The biaxial strain in the (100) plane that gives MnN (I4/mmm) a chosen maximum atomic spin moment

The target is a maximum atomic spin moment of 3.520 μB for MnN (I4/mmm), within 0.008 μB. The setting to vary is biaxial strain in the (100) plane. Each run uses HSE06 in the unnamed code. A separate method was used for the structures. They were relaxed with PBEsol first. The settings at which a calculation may be performed are restricted to -2, -1, 0, +1 and +2 %.

Start at 0 %. The result is 3.562 μB. The value is above the target. The direction is not yet known. A second run at +1 % gives 3.600 μB. A linear estimate from the last two runs points to about -1.1 %. The run at -1 % is the nearest possible. Its value is 3.523 μB. The target is met within the tolerance. That ends the search after three runs.